I tried to determine the biaxial strain in the (111) plane at which Si3SnC4 (P-43m) reaches a mean nearest-neighbour distance of 1.941 Å, allowing a deviation of 0.001 Å. All runs were done with MACE-MPA-0 in MACE. My calculations are limited to the settings -1, -0.5, 0, +0.5 and +1 %.

I began with a run at 0 %, which gave 1.950 Å.

Because stretching a crystal usually moves its atoms apart, and my value was too high, I tried -1 % next and obtained 1.936 Å.

A straight line through the last two runs reaches the target at about -0.64 %. The nearest setting I could use was -0.5 %, and it gave 1.943 Å.

My search ended without a suitable setting. The target of 1.941 Å falls between the results of -1 % and -0.5 %, and since these are neighbours, there is nothing in between to try. The closest result is 1.943 Å, for -0.5 %. Interpolating linearly, I would expect the target at about -0.64 %.

The table below lists all of my runs in the order I made them.

```
strain (%),mean nearest-neighbour distance (Å)
0,1.950
-1,1.936
-0.5,1.943
```